On the biaxial strain in the (0001) plane required for a given minimum direct gap of Li2NbBiO6 (R3)

The aim is to find the biaxial strain in the (0001) plane at which the minimum direct gap of Li2NbBiO6 (R3) equals 1.45 eV, within a tolerance of 0.01 eV. The calculations use PBE in VASP. The set of settings at which calculations were possible is limited to 0, +1.2, +2.4 and +3.6 %.

Calculated at 0 %, the value is 1.55 eV. A value that is too high at an extreme setting leaves only one direction open. Accordingly, +1.2 % was examined next, and it gave 1.51 eV.

The value approached the target without reaching it, so the setting is taken further, to +2.4 %, where the result is 1.45 eV. The target is thus reached within the tolerance, and the search ends here.